### Search for a target volume per atom in a set of crystals that contain selenium

Among 13 crystals that contain selenium, a crystal with a volume per atom of 28.80 Å³, within 0.30 Å³, is sought. The candidates are calculated individually with WC in SIESTA. The table below gives the known mean atomic mass for every candidate.

| candidate | structure | mean atomic mass (u) |
|---|---|---|
| MgZn2Se2S | P3m1 | 57.51 |
| MgZnSeS | P3m1 | 50.18 |
| ZnHgTeSe | P3m1 | 118.14 |
| Cd4TeSeS2 | Pm | 90.04 |
| MgCdSe2 | P-4m2 | 73.66 |
| MgCd3Se4 | Amm2 | 84.68 |
| Mg3CdSe2S2 | Cm | 50.92 |
| GeSnSe2 | R-3m | 87.32 |
| Mn2Cd2Te3Se | P3m1 | 99.56 |
| Pb4TeSe3 | Cmmm | 149.16 |
| MgGa2Se4 | I-4 | 68.52 |
| In2Cu2Se3S | C2 | 78.21 |
| Al3GaSe6 | R3 | 62.45 |

The selection is guided by a trend seen in earlier results for crystals that contain selenium: those with a higher mean atomic mass tend to have a larger volume per atom. For the first candidate, MgZnSeS, the volume per atom comes out as 23.10 Å³. Since the value falls short of the target, the next candidate has a higher mean atomic mass. This is Cd4TeSeS2 (90.04 u), which yields 27.89 Å³. From the last two results, a straight line indicates a mean atomic mass of roughly 97.61 u. Mn2Cd2Te3Se, whose mean atomic mass of 99.56 u is nearest among those left, gives 24.48 Å³. The result for Mn2Cd2Te3Se moved away from the target, contrary to the rule of thumb, so mean atomic mass is not all that matters. The search continues. Since the value falls short of the target, the next candidate has a higher mean atomic mass. This is Pb4TeSe3 (149.16 u), which yields 30.25 Å³. The last value being too high, ZnHgTeSe follows, with a lower mean atomic mass of 118.14 u. It returns 28.98 Å³. This crystal therefore meets the requirement, and the search concludes after five runs.